Which of 9 bismuth-doped crystals has a substitution energy of 0.496 eV, within 0.100 eV? To find out, we calculate the substitution energy of one candidate after another with PBEsol in the unnamed code. For each candidate, the distance to the site's neighbours is already known from previous calculations. The values are:

| candidate | crystal structure | defect | mean distance to neighbours (Å) |
|---|---|---|---|
| SnPb5Te4S2 | Pm | Bi-doped, cell of 24 atoms | 3.06 |
| MgTe | R3m | Bi-doped, cell of 42 atoms | 2.87 |
| In2Ge2O7 | C2/m | Bi-doped, cell of 33 atoms | 2.09 |
| La2Sb | I4/mmm | Bi-doped, cell of 30 atoms | 3.38 |
| W2Mo3Si3 | Ibam | Bi-doped, cell of 32 atoms | 2.71 |
| Mg2ZnCdO4 | Pmm2 | Bi-doped, cell of 32 atoms | 2.39 |
| Mo3Sn | Pm-3n | Bi-doped, cell of 32 atoms | 2.87 |
| Ge3Sn | P3m1 | Bi-doped, cell of 36 atoms | 2.82 |
| Ru4Si3Ge | R3 | Bi-doped, cell of 32 atoms | 2.85 |

Since earlier results for bismuth-doped crystals show that a larger distance to the site's neighbours mostly goes with a lower substitution energy, the distance to the site's neighbours serves as a guide in this search.

A first calculation, for Bi-doped SnPb5Te4S2, yields 0.780 eV.

That is above the target, so we choose Bi-doped La2Sb, whose distance to the site's neighbours of 3.38 Å is larger. It gives 0.455 eV.

The search ends with Bi-doped La2Sb, whose result of 0.455 eV meets the target after two runs.